# An ionisation energy to order: picking from films with (100) faces

Which of 11 films with (100) faces has an ionisation energy of 5.17 eV, within 0.20 eV? To find out, the ionisation energy is calculated with HSEsol in VASP, one candidate at a time. The structures themselves come from an earlier relaxation with PBEsol. Earlier calculations give the band gap of each candidate, as listed below.

```
candidate	crystal structure	film	band gap (eV)
Ga3SbAs2(100)	I-4m2	10.3 Å	1.150
AlPS4(100)	I-4	8.3 Å	3.030
SiGeO4(100)	P-42_1m	6.5 Å	4.826
GaInAs2(100)	Pmn2_1	8.3 Å	1.677
CuAgO(100)	P4_322	8.8 Å	0.672
Mg2Si2SeO5(100)	–	12 Å, Se at the surface	1.803
Si3GeSn2(100)	I-4m2	8.3 Å, H-capped	1.489
Pb2SeS(100)	Pmn2_1	8.6 Å	1.543
Si5Ge(100)	Imm2	7.8 Å, H-capped	1.840
TiSiO4(100)	Cmmm	12.5 Å	2.738
TiO2(100)	P4_2/mnm	13.8 Å	3.696
```

Within films with (100) faces, earlier results link a larger band gap to a higher ionisation energy in most cases. That link steers the choice.

For Mg2Si2SeO5(100), the first candidate, the result is 4.64 eV.

The value falls short, which calls for a larger band gap. Next comes Si5Ge(100), with 1.840 eV, and it yields 5.16 eV.

The value lies within the tolerance, which makes this crystal the answer to the search.